The pressure at which Zr4HfO10 (Immm) reaches the target minimum direct gap

At which pressure does the minimum direct gap of Zr4HfO10 (Immm) reach 5.279 eV, within 0.007 eV? Calculations with HSE06 in the unnamed plane-wave code are used to find out. Prior to the calculations, each structure was relaxed using r2SCAN. No setting other than 0, 3, 6 and 12 GPa is available for a run.

Run one is made at 0 GPa and gives 5.136 eV.

A value too low at the extreme setting leaves settings on one side only. Of these, 3 GPa comes next. Its result is 5.174 eV.

The last two runs, joined by a straight line, meet the target near 11.3 GPa. Of the available settings, 12 GPa is closest. It gives 5.279 eV.

This is within the tolerance, and the search ends.